# Maximum zone-centre phonon frequency without LO shift of FeCo (CsCl type) as a function of biaxial strain in the (001) plane

This section describes a search for the biaxial strain in the (001) plane that brings the maximum zone-centre phonon frequency without LO shift of FeCo (CsCl type) to 261.06 cm⁻¹, within a tolerance of 0.60 cm⁻¹. All runs used PBEsol in VASP. Only the settings -3.6, -2.4, -1.2 and 0 % are accessible in these calculations.

The first run, at -1.2 %, gives 254.19 cm⁻¹.

Because the value is too low and one run gives no direction, we made a second run at 0 %. This yields 248.51 cm⁻¹.

A straight line through the last two runs reaches the target at about -2.7 %. The nearest available setting is -2.4 %, which gives 258.30 cm⁻¹.

Fitting a straight line to the last two points gives an estimate of about -3.1 %. The next run is at the nearest available setting, -3.6 %, and gives 261.26 cm⁻¹.

The result falls within the tolerance, which completes the search after four runs.